Calculations with PBEsol in GPAW 26.7.0 are used to find the share of In replaced by Al at which the longitudinal speed of sound of InN (zinc blende) comes to 6.1 km/s, within 0.2 km/s. Runs are possible at 25, 50, 75 and 100 % and at no other settings.

A first run was made at 75 %, giving 8.3 km/s. This value is too high, and from a single run the direction of the correction cannot be told, so a second run was made at 100 %. It gave 10.5 km/s. The linear estimate based on the last two runs is about 50 %. Since 50 % is the nearest available setting, it was chosen, giving 7.0 km/s. The next run was made further along, at 25 %, because the last step had not gone far enough. It gave 6.1 km/s. The value is accepted, since it falls within the tolerance of the target. The search ends after four runs.